The mean nearest-neighbour distance of crystals that contain cadmium: a targeted search

Calculations with PET-MAD-S 1.6 in UPET are used to identify which of 11 crystals that contain cadmium has a mean nearest-neighbour distance of 2.531 Å, within 0.030 Å. The candidates are treated one at a time. The known mean atomic masses of the candidates are listed in the table below.

```
candidate	structure	mean atomic mass (u)
MgCd5Te6	C2/m	112.7
HgCdTe2	R-3m	142.1
CdRuP2	R3m	68.9
KYCdAs2	Cmc2_1	78.1
Cd6SeS5	Cm	76.1
Zn3Cd4HgSe8	Cm	92.4
Cd4SeS3	R-3m	78.1
SrCdF4	P4/nmm	46.0
CdCu2SnS4	I-4	60.8
CdGePN	P3m1	57.5
Cd2Cu4Si2TeSe7	Cm	76.0
```

Within crystals that contain cadmium, earlier results show a larger mean nearest-neighbour distance mostly accompanying a higher mean atomic mass, which guides the selection.

The first candidate is SrCdF4, whose mean nearest-neighbour distance comes out as 2.401 Å.

As the value falls short of the target, the next candidate is chosen with a higher mean atomic mass. This is CdGePN (57.5 u), which yields 2.050 Å.

The result for CdGePN does not follow the rule of thumb, as it moved away from the target. The mean atomic mass is therefore not all that matters, and the search is continued. Since the value is too low, a candidate with a higher mean atomic mass follows, namely MgCd5Te6 with 112.7 u. The calculation gives 3.021 Å.

The result lies above the target. Moving to a lower mean atomic mass, the next candidate is CdRuP2, at 68.9 u, and it gives 2.307 Å.

The result lies below the target. Moving to a higher mean atomic mass, the next candidate is Zn3Cd4HgSe8, at 92.4 u, and it gives 2.528 Å.

This identifies the crystal sought, after five runs.